Which pressure brings the band gap of H4CSN2 (Pnma) to a set value?

For H4CSN2 (Pnma), find the pressure that gives a band gap of 3.25 eV, to within 0.03 eV. You compute each setting with r2SCAN+D3(BJ) in the unnamed plane-wave code. You can run the calculation only at 0, 2, 4, 6 and 8 GPa.

You start at 2 GPa and obtain 3.49 eV.

That is too high, and one run does not show which way to go, so the second run uses 0 GPa. It gives 3.68 eV.

A straight line through the last two runs reaches the target at about 4.5 GPa. The nearest available setting is 4 GPa, which gives 3.35 eV.

The last two runs, joined by a straight line, suggest about 5.2 GPa. The closest available choice is 6 GPa, and it yields 3.24 eV.

With this result the search is complete.